The question is which of 14 crystals of space group R-3m has a volume per atom of 17.1 Å³, within 0.6 Å³. I calculate the volume per atom for one candidate at a time with rev-vdW-DF2 in CP2K. For every candidate I already have the mean atomic mass:

| candidate | mean atomic mass (u) |
|---|---|
| V2PN | 37 |
| LaTaP2Cl2 | 75 |
| Sr2BrN | 67 |
| CoPtO2 | 72 |
| Na4HgP2 | 51 |
| NaAg4Sb2 | 100 |
| TiTa | 114 |
| Mg3ZnSe4 | 57 |
| SrZrN2 | 52 |
| Ti2Si | 41 |
| Zr2Hf2CN3 | 74 |
| CdCN2 | 38 |
| Ti4NbN5 | 35 |
| MgZnO2 | 30 |

For crystals of space group R-3m, earlier results show the mean atomic mass and the volume per atom mostly rising together: a higher mean atomic mass, a larger volume per atom. I choose the candidates with this in mind. I begin with Sr2BrN and obtain a volume per atom of 24.7 Å³. The last value is too high. I continue with Ti4NbN5, whose mean atomic mass of 35 u is lower, and get 9.8 Å³. From a straight line through the previous two points, I expect the target at a mean atomic mass of roughly 51 u. I calculate Na4HgP2 (51 u), the nearest one left, and obtain 26.2 Å³. Linear estimate from the last two results: the target at a mean atomic mass near 42 u. The closest remaining candidate is Ti2Si, with 41 u, and it yields 17.3 Å³. This is the crystal sought. The search is complete.